Calculations with r2SCAN, carried out in VASP 6.6.1, are used to find the biaxial strain in the (001) plane at which AgO (P4_2/mmc) has a density of 7.20 g/cm³, to within 0.01 g/cm³. At settings other than -1.6, -0.8, 0, +0.8 and +1.6 %, no runs could be done.

At 0 %, the first calculation yields 7.08 g/cm³. The current result is too low, and stretching a crystal usually lowers its density. This fixes the side on which the next setting is chosen. At −1.6 % the calculation gives 7.20 g/cm³. The deviation from the target is now within the tolerance, and the search is concluded.